# The biaxial strain in the (001) plane at which Ga5As4P (I-4) reaches the wanted minimum direct gap

For Ga5As4P (I-4), we want a minimum direct gap of 1.499 eV (within 0.010 eV) and ask which biaxial strain in the (001) plane gives it. Calculations with mBJ in VASP were used to find out. Before these calculations, the crystal structures had been relaxed with PBE. Our choice was restricted to the settings we could actually run, which were -1.5, -0.75, 0, +0.75 and +1.5 %.

The first run, at +0.75 %, gives 1.387 eV. This is too low, and one run cannot tell us which way to go, so we tried +1.5 % next. It gives 1.269 eV.

From a straight line through the last two runs we expect the target at about +0.04 %. The nearest setting is 0 %, giving 1.494 eV. That lies within the tolerance of the target, so no more runs are needed.

Below is a table of all the runs mentioned above, kept in the order in which they were run.

```
strain (%)  minimum direct gap (eV)
0.75                          1.387
1.5                           1.269
0                             1.494
```